The aim is a lattice parameter a of 3.8378 Å for SrZrTi2O6 (P4/mmm), within 0.0050 Å. The pressure required is searched for with r2SCAN in VASP. Calculations are available for 0, 4, 8, 12 and 16 GPa only.

The search is started at 16 GPa, which gives 3.7913 Å. The result is too low, and pressure usually shortens the lattice parameters. The next setting is therefore 8 GPa, for which 3.8349 Å is obtained. The target of 3.8378 Å is met within the tolerance, and the search is stopped.